The band gap of OsAs2 (Pnnm) as a function of biaxial strain in the (010) plane

We search for the biaxial strain in the (010) plane that brings the band gap of OsAs2 (Pnnm) to 0.577 eV within 0.006 eV, using PBEsol in FLEUR MaX-R8.1. Runs are available at 0, +0.5, +1 and +1.5 % and at no other setting.

A first calculation at 0 % gives 0.658 eV.

The opening run at the edge of the range returns a value above the target. That leaves settings on one side only, and +1 % comes next, with a result of 0.573 eV. The result lies within the tolerance, which ends the search after two runs.